# Finding a target substitution energy among silicon-doped crystals

You wanted to know which of the 9 silicon-doped crystals has a substitution energy of 0.839 eV, within 0.100 eV. Since the substitution energy has to be calculated for one candidate at a time, I ran them one after another with PBE in VASP 6.6.1. Each candidate's change in volume per atom was already available from earlier calculations, and the table below lists them.

| candidate | crystal structure | defect | change in volume (%) |
|---|---|---|---|
| ScTaC2 | R-3m | Si-doped, cell of 28 atoms | 3.64 |
| Al3NiCu | P3m1 | Si-doped, cell of 30 atoms | −0.66 |
| MgAlGaO4 | R3m | Si-doped, cell of 28 atoms | 4.53 |
| AlB4PN4 | R3m | Si-doped, cell of 40 atoms | 1.80 |
| Al2Cu | CdI2 type | Si-doped, cell of 27 atoms | −0.81 |
| Al3Ga2InN6 | Cm | Si-doped, cell of 24 atoms | −0.88 |
| Ga4GeO8 | C2/m | Si-doped, cell of 26 atoms | −0.56 |
| Al5SbAs4 | I-4 | Si-doped, cell of 40 atoms | −1.15 |
| Al2GaN3 | Cm | Si-doped, cell of 36 atoms | 0.05 |

Since earlier results for silicon-doped crystals show that a larger change in volume per atom mostly comes with a higher substitution energy, I let this guide the choice.

I started with Si-doped Al2Cu, whose substitution energy came out at 0.457 eV.

Since the result was below the target, I moved to Si-doped Ga4GeO8, with a larger change in volume per atom of −0.56 %, and got −0.382 eV.

Si-doped Ga4GeO8 did not behave as the rule of thumb suggested and moved the result away from the target. Evidently the change in volume per atom is not the whole story, and I kept going. Being too low, the result pointed to a crystal with a larger change in volume per atom. That was Si-doped AlB4PN4, at 1.80 %, with a result of 4.306 eV.

From a straight line through the last two results I estimated a change in volume per atom of about 0.05 %, and Si-doped Al2GaN3, at 0.05 %, was the closest one still untried. Its result was 0.795 eV.

This is therefore the crystal the search was meant to find, reached after four runs.